At which pressure does the lattice parameter c of Si5Ge2Pb5 (P3m1) reach 24.654 Å, within 0.040 Å? Calculations with LDA in VASP answer this question. For this search, the permitted settings are 0, 2, 4, 6 and 8 GPa and no others.

With the first setting, 4 GPa, the value is 24.395 Å. Because pressure usually shortens the lattice parameters, a value that is too low calls for a move toward 2 GPa. The run there gives 24.555 Å. A straight line through the last two runs reaches the target at about 0.8 GPa. The nearest available setting is 0 GPa, which gives 24.744 Å. Neither 0 GPa nor 2 GPa comes within the tolerance, although their results enclose 24.654 Å and no setting lies between them. Of the two, 0 GPa is closer, with 24.744 Å. Interpolating linearly gives about 1.0 GPa as the point where 24.654 Å would be reached.

For reference, the complete set of runs is tabulated here in chronological order.

| pressure (GPa) | c (Å) |
|---|---|
| 4 | 24.395 |
| 2 | 24.555 |
| 0 | 24.744 |